### The substitution energy of aluminium-doped crystals that contain gold and a search for a chosen value

I tried to identify which of 8 aluminium-doped crystals that contain gold has a substitution energy matching −0.084 eV within 0.020 eV. For this I ran PET-OMAD-S calculations in UPET, one candidate at a time. The table below lists the distance to the site's neighbours of each candidate, taken from earlier calculations.

\begin{tabular}{lrrr}
\hline
candidate & crystal structure & defect & mean distance to neighbours (Å) \\
\hline
SrGa2Au2 & Cmme & Al-doped, cell of 30 atoms & 2.56 \\
AuPd2Sn2 & P3m1 & Al-doped, cell of 30 atoms & 2.62 \\
CaAu2Ge2 & I4/mmm & Al-doped, cell of 25 atoms & 2.50 \\
AgAu2Sn & P-6m2 & Al-doped, cell of 32 atoms & 2.64 \\
GaInAu & half-Heusler & Al-doped, cell of 24 atoms & 2.57 \\
Au5Sn & R32 & Al-doped, cell of 24 atoms & 2.85 \\
Ni4CuAuSn2 & R-3m & Al-doped, cell of 32 atoms & 2.72 \\
In3Ni5AgAu7 & Amm2 & Al-doped, cell of 32 atoms & 2.79 \\
\hline
\end{tabular}

For aluminium-doped crystals that contain gold, earlier results suggest that the substitution energy is mostly lower when the distance to the site's neighbours is larger. I used this rule to pick candidates.

My first calculation was for Al-doped Au5Sn, with a result of −0.713 eV. This was too low, so I chose a crystal with a smaller distance to the site's neighbours next: Al-doped SrGa2Au2, whose distance to the site's neighbours is 2.56 Å. It gave −0.093 eV. This crystal is the one I was looking for, so the search ended there.